Which strain along [001] under uniaxial stress brings the basal-plane product of resistivity and mean free path of HfC (rock salt) to 27.039 ×10⁻¹⁶ Ω m², within 0.050 ×10⁻¹⁶ Ω m²? The answer is sought with PBEsol in VASP 6.6.1. Calculations are available only at the following settings: -3, -1.5, +1.5 and +3 %.

The search begins at +1.5 %, with a result of 27.957 ×10⁻¹⁶ Ω m².

The value is above the target, but the direction is not yet known, so we try −1.5 %. This gives 27.657 ×10⁻¹⁶ Ω m².

The direction was right, the step too small. A run at −3 %, further on, gives 27.025 ×10⁻¹⁶ Ω m².

With this value inside the tolerance, no further runs are needed.